We used VASP 6.6.1 with PBEsol to work out which biaxial strain in the (001) plane gave Ba8Sb4H2O (I4/mmm) an effective hole mass of 0.27 mₑ, allowing 0.01 mₑ either way. Only the settings -2.4, -1.2, 0, +1.2 and +2.4 % are admissible for the calculations.

Our first try was at 0 %, which came out at 0.25 mₑ. Since the result was too low and one run said nothing about the direction, the next run went at −2.4 %. It came out at 0.20 mₑ. Joining the last two results with a straight line pointed to about +1.0 % for the target. The run at +1.2 %, the nearest available setting, gave 0.27 mₑ. This result was close enough to the target of 0.27 mₑ, and the search ended after three runs.

All of the runs from above are collected in the table below, first to last.

| strain (%) | hole mass (mₑ) |
|---|---|
| 0 | 0.25 |
| −2.4 | 0.20 |
| 1.2 | 0.27 |